CHGNet 0.3.0 calculations in the chgnet package are used to identify, among 14 crystals of space group P6/mmm, a crystal whose maximum zone-centre phonon frequency without LO shift equals 484.80 cm⁻¹ within 30.00 cm⁻¹. One candidate is calculated at a time. Earlier calculations provide the volume per atom of every candidate, and these values are collected below.

| candidate | volume per atom (Å³) |
|---|---|
| LaAu2 | 24.622 |
| HfB2 | 9.984 |
| LaHg2 | 27.306 |
| LaRu3Si2 | 16.941 |
| AlB2 | 8.523 |
| LuB2 | 11.183 |
| ScB2 | 10.129 |
| YB2 | 12.165 |
| NaHg2 | 26.460 |
| TiB2 | 8.555 |
| Ti | 17.379 |
| PrHg2 | 26.476 |
| NbB2 | 9.422 |
| LaGa2 | 23.758 |

In previous results for crystals of space group P6/mmm, the volume per atom and the maximum zone-centre phonon frequency without LO shift tend to move in opposite directions, so a larger volume per atom is taken to indicate a lower maximum zone-centre phonon frequency without LO shift when candidates are selected.

For AlB2, chosen as the starting candidate, the maximum zone-centre phonon frequency without LO shift is found to be 745.32 cm⁻¹.

A larger volume per atom is sought next because the value is too high, and Ti, with a volume per atom of 17.379 Å³, gives 81.37 cm⁻¹.

Taking a straight line through the preceding two results, a volume per atom near 11.998 Å³ is predicted. Among the remaining crystals, YB2 (12.165 Å³) is nearest and yields 423.08 cm⁻¹.

From a straight line through the two most recent results, a volume per atom of about 11.223 Å³ is expected to meet the target. LuB2 (11.183 Å³) comes closest among those left and gives 458.89 cm⁻¹.

The target of 484.80 cm⁻¹ is thus met by this crystal, and no further candidates were examined.